This search looks for the shear strain between [010] and [100] giving Sc2AlInN4 (C2/m) a mean nearest-neighbour distance of 2.121 Å, with a tolerance of 0.003 Å. Each run is a PBE calculation in Quantum ESPRESSO. Runs can only be done at 0, +2.25, +4.5 and +6.75 %. Nothing in between is available.

We begin at 0 %, which gives 2.175 Å. Value too high on the first run, at the limit of the range. With only one side left to try, +4.5 % is the obvious next step. It returns 2.142 Å. On a straight line through the last two results, the target would lie at about +7.4 %. The nearest setting to hand is +6.75 %. It gives 2.119 Å. That is near enough to 2.121 Å. Search finished after three runs.